### Adjustment of the mean nearest-neighbour distance of NaLiTe2 (P6_3/mmc) by variation of biaxial strain in the (0001) plane

At which biaxial strain in the (0001) plane does NaLiTe2 (P6_3/mmc) attain a mean nearest-neighbour distance of 3.006 Å, within 0.001 Å? The question was addressed by a series of MACE-MPA-0 calculations in MACE 0.3.16. Only the settings -1.5, -0.75, 0, +0.75 and +1.5 % can be used for the runs.

At 0 %, the first calculation yielded 3.011 Å.

It is known that stretching a crystal usually moves its atoms apart. Because the current value is too high, −0.75 % was chosen next, and it yielded 3.007 Å.

The required value of 3.006 Å is reproduced within the tolerance. No further settings were tried.